### Finding the pressure at which ZnHgTeS (R3m) reaches a target maximum zone-centre phonon frequency without LO shift

At which pressure does the maximum zone-centre phonon frequency without LO shift of ZnHgTeS (R3m) come to 317 cm⁻¹, within 3 cm⁻¹? This was determined from PBE calculations in GPAW. Only the settings 0, 2, 4, 6 and 8 GPa are accessible in the present set of runs.

Starting from 4 GPa, we obtain 305 cm⁻¹. The value falls short of the target, and with a single run the direction is unknown. At 8 GPa, a second calculation gives 330 cm⁻¹. The linear estimate from the last two runs is about 5.9 GPa. Choosing the nearest setting, 6 GPa, gives 318 cm⁻¹. Since this result is within the tolerance, no further runs were needed. In total, the search took three runs.

All calculations from this search appear in the following table, in the order in which they were run.

```
pressure (GPa)  max. phonon at Γ, no LO shift (cm⁻¹)
4                                                305
8                                                330
6                                                318
```